**Which of the crystals of space group P1 has the wanted band gap?**

Using HSE06 in VASP 6.6.1, I calculate the band gap of one candidate at a time until one of 11 crystals of space group P1 reaches 4.0 eV, within 0.2 eV. For the structures themselves I relied on a prior relaxation with PBEsol.

For every candidate I already know the mean atomic mass, as the following table shows.

| candidate | mean atomic mass (u) |
|---|---|
| SiGe2SnO8 | 35.0 |
| AlGa2In2Sb5 | 100.5 |
| Cd2GeSnP4 | 67.5 |
| ZrHfTi2O8 | 41.1 |
| Ge5Te2Se2S | 80.8 |
| YSc2AlN4 | 32.7 |
| Ru2Os2GeSn3 | 126.4 |
| Ge6TeSe3S2 | 72.0 |
| ScAl3B2N6 | 19.3 |
| Sn6TeSe3S4 | 86.1 |
| Pd3Pt5Se8 | 120.4 |

Earlier results on crystals of space group P1 link a higher mean atomic mass to a smaller band gap in most cases, and I rely on that when picking candidates.

1. My first calculation is for Ge5Te2Se2S, and it gives 0.4 eV.
2. Since the value is too low, I choose a crystal with a lower mean atomic mass, namely ScAl3B2N6 at 19.3 u. Its result is 4.0 eV.

The result for ScAl3B2N6, 4.0 eV, lies within the tolerance, so I stop here.